Finding the biaxial strain in the (001) plane that gives Al3Ga3In2N8 (Pm) a chosen band gap

Using r2SCAN in VASP 6.6.1, we look for the biaxial strain in the (001) plane that brings the band gap of Al3Ga3In2N8 (Pm) to 1.280 eV, within 0.010 eV. The runs can only be made at the following settings: -3, -2, -1 and 0 %.

At 0 %, the first run gives a value of 1.479 eV.

The first run was made at an extreme setting, and the result was above the target. This leaves settings on one side only. We therefore try -2 % next and obtain 1.362 eV.

The last two runs define a straight line, which crosses the target at about -3.4 %. At -3 %, the nearest available setting, the result is 1.279 eV.

Since this is close enough to 1.280 eV, the search is complete.

All runs described so far are summarised below, in the order in which they were performed.

\begin{tabular}{lr}
\hline
strain (\%) & band gap (eV) \\
\hline
0 & 1.479 \\
-2 & 1.362 \\
-3 & 1.279 \\
\hline
\end{tabular}